Here we look for a crystal among 8 crystals of space group R-3 with a mean nearest-neighbour distance of 2.07 Å, within 0.03 Å, calculating the mean nearest-neighbour distance with PBE+D3(BJ) in VASP 6.6.1 candidate by candidate.

The table below gives the known mean atomic mass for each candidate.

<table>
<tr><th>candidate</th><th>mean atomic mass (u)</th></tr>
<tr><td>AsHSe3</td><td>63</td></tr>
<tr><td>BiI3</td><td>147</td></tr>
<tr><td>TiBr3</td><td>72</td></tr>
<tr><td>Pt2SnSe6</td><td>109</td></tr>
<tr><td>AsHO3</td><td>25</td></tr>
<tr><td>AsHS3</td><td>34</td></tr>
<tr><td>MgSiO3</td><td>20</td></tr>
<tr><td>CsBrF6</td><td>41</td></tr>
</table>

In earlier results for crystals of space group R-3, the ones with a higher mean atomic mass mostly had a larger mean nearest-neighbour distance as well. This serves as a guide for the search.

The first crystal calculated is AsHS3. Its mean nearest-neighbour distance is 1.99 Å. The value falls short, so the search turns to CsBrF6, whose mean atomic mass is higher at 41 u. Its result is 2.06 Å. So this is the crystal in question, and the search stops after two runs.